The aim is to find the thickness of a hydrogen-capped film with (10-10) faces that brings the electron affinity of SiC (wurtzite) to 2.02 eV, within 0.02 eV. This is done by a sequence of calculations with PBE in Quantum ESPRESSO. Prior to these calculations, the structures had been relaxed with PBEsol. The settings open to calculation are restricted to 8, 10.7, 13.3 and 16 Å.

The starting point is 10.7 Å, for which 2.23 eV is found.

The value obtained is too high. To establish which way to go, a further run is carried out at 8 Å, which yields 2.03 eV. With this result the target of 2.02 eV is reached within the tolerance, and the search is ended.